The question is which of 10 crystals of space group P-43m that contain tin has a maximum zone-centre phonon frequency without LO shift of 364.34 cm⁻¹, within 10.00 cm⁻¹. We calculate the maximum zone-centre phonon frequency without LO shift with MACE-MPA-0 in MACE, one candidate at a time. The following table lists the mean atomic mass of each candidate, known before the search.

```
candidate	mean atomic mass (u)
In7Ag4Sn	113
In7Cu4Sn	98
Zr3Ge4Sn	85
Si3Sn5	85
Ge4SnPb3	129
GeSn4C3	73
Si5Sn3	62
Cu4Sn4AsP3	75
Sn5C3	79
GeSn3Pb4	157
```

Within crystals of space group P-43m that contain tin, earlier results link a higher mean atomic mass to a lower maximum zone-centre phonon frequency without LO shift in most cases. This relation shapes the choice of candidates.

For the first candidate, In7Cu4Sn, the result is 139.27 cm⁻¹.

This falls short of the target. A candidate with a lower mean atomic mass is needed, and Si5Sn3, with a mean atomic mass of 62 u, gives 365.03 cm⁻¹.

With this value inside the tolerance, the search is complete and this crystal is the answer.